Calculations with r2SCAN+rVV10 in the unnamed code determine the pressure at which the lattice parameter a of InGeBi3Te7 (P3m1) comes to 4.2563 Å, within 0.0040 Å. The available settings are limited to 0, 1, 2 and 3 GPa.

At 2 GPa, the first result is 4.2814 Å. So far the value was too high. The next setting, 3 GPa, lies on the side indicated by the fact that pressure usually shortens the lattice parameters. Its result was 4.2589 Å. The value is close enough to the target, so no further run is needed. The search took two runs.